### Which of the crystals of two elements reaches the wanted Young's modulus

Among 12 crystals of two elements, one with a Young's modulus of 118.85 GPa (tolerance 8.00 GPa) is wanted. Candidates are calculated singly with CHGNet 0.3.0 in the chgnet package. For each candidate, the mean nearest-neighbour distance is already known from previous calculations:

<table>
<tr><th>candidate</th><th>mean nearest-neighbour distance (Å)</th></tr>
<tr><td>In2O3 (R-3c)</td><td>2.15</td></tr>
<tr><td>Gd2O3 (R-3c)</td><td>2.28</td></tr>
<tr><td>LuIn3 (Cu3Au type)</td><td>3.26</td></tr>
<tr><td>Y2C (R-3m)</td><td>2.48</td></tr>
<tr><td>WN (wurtzite)</td><td>2.04</td></tr>
<tr><td>TiO2 (P4_2/mnm)</td><td>1.97</td></tr>
<tr><td>VRu (CsCl type)</td><td>2.61</td></tr>
<tr><td>WC (WC type)</td><td>2.21</td></tr>
<tr><td>Ga2O3 (R-3c)</td><td>1.95</td></tr>
<tr><td>Al2O3 (R-3c)</td><td>1.88</td></tr>
<tr><td>CrN (rock salt)</td><td>2.08</td></tr>
<tr><td>ZrN (rock salt)</td><td>2.31</td></tr>
</table>

For crystals of two elements, earlier results link a larger mean nearest-neighbour distance to a lower Young's modulus in most cases. This trend guides which candidate is tried next.

Starting with In2O3, we obtain a Young's modulus of 110.03 GPa. The result is below the target. We move to a smaller mean nearest-neighbour distance and try CrN (2.08 Å), which gives 122.94 GPa. It is the crystal that was looked for, found after two runs.